# Search over biaxial strain in the (0001) plane for a target band gap of WSeS (P-6m2)

For WSeS (P-6m2), the question was at which biaxial strain in the (0001) plane its band gap would equal 0.364 eV, within 0.020 eV. It was answered with LDA calculations run in VASP. Relaxed structures were taken from prior PBE+D3(BJ) calculations. The settings open to the runs were limited to 0, +1.5, +3 and +4.5 %.

A first run was made at 0 %, giving 0.498 eV.
The value from the first run, made at the edge of the available settings, was too high. This left settings on one side only. +3 % came next and gave 0.370 eV.
The result matched the target of 0.364 eV within the tolerance, and no further runs were made.